## Picking a crystal by band gap from among crystals of three elements

The question here is which of 9 crystals of three elements has a band gap of 1.37 eV, within 0.20 eV. We calculate the band gap one candidate at a time with PBE in ABINIT 10.8.3. Before any of this, the structures had already been relaxed with PBEsol.

We don't have to calculate the mean atomic mass. It is already known for all candidates:

```
candidate        mean atomic mass (u)
WMoN2 (P-3m1)                   76.95
ScNbO4 (P-4m2)                  33.64
CdSnAs2 (I-42d)                 95.24
ZnCd4Se5 (Cm)                   90.99
SrBi2O6 (P-31m)                 66.84
CaCO3 (R-3c)                    20.02
Tl4Au6S5 (P31m)                143.98
ZrHfO4 (P-4m2)                  55.62
ZnSnN2 (P3m1)                   53.03
```

For crystals of three elements, earlier results suggest that a higher mean atomic mass mostly goes with a smaller band gap. That tells us which candidate to try.

First up is Tl4Au6S5, with a band gap of 0.80 eV. With the value below the target, CdSnAs2 is tried next for its lower mean atomic mass of 95.24 u. The result is 0.00 eV. That went the wrong way: CdSnAs2 took us away from the target. The mean atomic mass is only a rough guide. With the value below the target, SrBi2O6 is tried next for its lower mean atomic mass of 66.84 u. The result is 1.29 eV. That matches the target of 1.37 eV, and we can stop after three runs.